Finding the thickness of a film with (001) faces that gives Au (fcc) a chosen work function

Using PBE in VASP 6.6.1, we look for the thickness of a film with (001) faces at which Au (fcc) has a work function of 5.064 eV, give or take 0.003 eV. Only the settings 4.2, 6.2, 8.3 and 10.4 Å can be used for runs.

A first run at 10.4 Å yields 5.056 eV. The first run used the setting at one end of the available range, and its result was too low. That leaves only the settings on one side, so the workflow moves on to 6.2 Å, which gives 5.149 eV. The target lies between the results at 6.2 Å and 10.4 Å, so the next run is at 8.3 Å, between the two. It gives 5.063 eV. Since this is close enough to 5.064 eV, within the tolerance, no further runs are needed. The search took three runs in total.